**Identifying one of the crystals with the half-Heusler structure with a specified elastic constant C11**

Target for this search: an elastic constant C11 of 48.1 GPa, within 10.0 GPa, among 14 crystals with the half-Heusler structure. The candidates are calculated one by one with r2SCAN in GPAW. The volume per atom of each candidate is known from earlier calculations and is listed below.

```
candidate,volume per atom (Å³)
LiMgAl,20.8
TiFeTe,16.7
AlAgGe,19.4
ScNiSb,18.7
MgCuSn,19.7
LiMgAs,19.6
AlGaAu,18.3
LiAlGe,17.9
TaFeSb,17.3
TiRuTe,18.9
LiZnP,15.5
ZrCoAs,16.3
LiMgSb,21.2
HfNiSi,15.9
```

In earlier work on crystals with the half-Heusler structure, crystals with a larger volume per atom have mostly shown a lower elastic constant C11. The next candidate is chosen with this in mind.

The search began with MgCuSn. Its elastic constant C11 came out as 124.4 GPa. The result exceeds the target. The next candidate is therefore LiMgSb, whose volume per atom is larger at 21.2 Å³. Its result was 55.9 GPa. With a result of 55.9 GPa, LiMgSb lies within the tolerance. In total, two runs were needed.